Finding the strain along [1-100] under uniaxial stress that gives Li5NCl2 (R-3m) a chosen uniaxial stress

We want to know at which strain along [1-100] under uniaxial stress the uniaxial stress of Li5NCl2 (R-3m) comes to -1.268 GPa, allowing a deviation of 0.100 GPa. Calculations with optB88-vdW in SIESTA 5.4.2 give the answer. Calculations are available at -1.5, -0.75, +0.75 and +1.5 % and at no other settings.

A first calculation at +1.5 % yields 1.079 GPa. To correct a value that is too high, we use the fact that more stretching needs more tensile stress. This leads to +0.75 %, and the run gives 0.551 GPa.

If we draw a straight line through the last two results, it meets the target at roughly -1.83 %. We use the closest setting, -1.5 %, and obtain -1.285 GPa. This is within the tolerance, so the search ends after three runs.